**Which shear strain between [11-20] and [0001] gives the target mean nearest-neighbour distance in BaSi2 (CdI2 type)**

Runs in Quantum ESPRESSO 7.5 with WC are used to find the shear strain between [11-20] and [0001] at which the mean nearest-neighbour distance of BaSi2 (CdI2 type) comes to 2.673 Å, to within 0.002 Å. The choice is restricted to 0, +1.5, +3 and +4.5 %.

Starting at 0 %, the value comes out at 2.704 Å. Since the first run sat at the edge of the available settings and its value was too high, the remaining settings all lie on one side. Of these, +1.5 % is tried next and gives 2.693 Å. A straight line through the last two runs reaches the target at about +4.2 %. The nearest available setting, +4.5 %, gives 2.672 Å. This lies close enough to the target of 2.673 Å, and the search stops after three runs.